For Ta5W3 (Im-3m), the share of Ta replaced by Ag is sought at which the density equals 17.628 g/cm³ within a tolerance of 0.200 g/cm³. The calculations are done with EAM in LAMMPS. The settings for which runs can be made are limited to 0, 60, 80 and 100 %. Values between or beyond these cannot be calculated.

At 80 %, the first calculation yields 14.393 g/cm³. As the value falls short of the target and one point gives no direction, a second calculation is carried out at 0 %. It yields 17.730 g/cm³. The result agrees with the target of 17.628 g/cm³ within the tolerance, so the search is complete after two runs.